Surface energy screening across films with (11-20) faces

Question: which of 8 films with (11-20) faces has a surface energy of 0.416 J/m², within 0.080 J/m²? Surface energy was calculated one candidate at a time with MACE-MPA-0 in MACE.

Earlier calculations give the following mean nearest-neighbour distances for the candidates:

```
candidate	crystal structure	film	mean nearest-neighbour distance (Å)
HgSnN2(11-20)	R3m	5.4 Å	2.076
GaInSbAs(11-20)	P3m1	6.6 Å	2.548
CaSb2O6(11-20)	P-31m	10.6 Å	2.024
TaNbCN(11-20)	P3m1	6.0 Å	2.113
GeSnTeSe(11-20)	R3m	19.1 Å	2.769
GaIn2As2P(11-20)	P3m1	4.2 Å	2.489
ZrNbCN(11-20)	R3m	9.6 Å	2.160
MgCd2O3(11-20)	P3m1	6.9 Å	2.053
```

Among films with (11-20) faces, a larger mean nearest-neighbour distance has mostly gone with a lower surface energy in earlier results, so the search uses that.

The first run, for HgSnN2(11-20), gives 0.675 J/m². That is above target. Next is ZrNbCN(11-20), with a larger mean nearest-neighbour distance of 2.160 Å. Result: 2.457 J/m². For ZrNbCN(11-20) the value moved away from the target. The tendency with mean nearest-neighbour distance does not hold here. Since the value is too high, a larger mean nearest-neighbour distance is needed. GeSnTeSe(11-20), with 2.769 Å, gives 0.271 J/m². That is below target. Next is GaInSbAs(11-20), with a smaller mean nearest-neighbour distance of 2.548 Å. Result: 0.398 J/m². This crystal meets the target within the tolerance. Total: four runs.